## WSeS (P3m1): the biaxial strain in the (0001) plane for a given volume per atom

The question is which biaxial strain in the (0001) plane brings the volume per atom of WSeS (P3m1) to 18.35 Å³ within 0.04 Å³. It is answered by runs with GFN1-xTB in tblite. The available settings are limited to 0, +0.8, +1.6 and +2.4 %.

The first run is at 0 % and gives 17.86 Å³.

So far the value is too low. It is known that stretching a crystal usually gives it more volume. This points to +0.8 % as the next setting. The result is 18.10 Å³.

Joined by a straight line, the last two runs reach the target at about +1.63 %. So the next run is at +1.6 %, the nearest setting available. It gives 18.34 Å³.

The result is close enough to the target. No further runs are needed.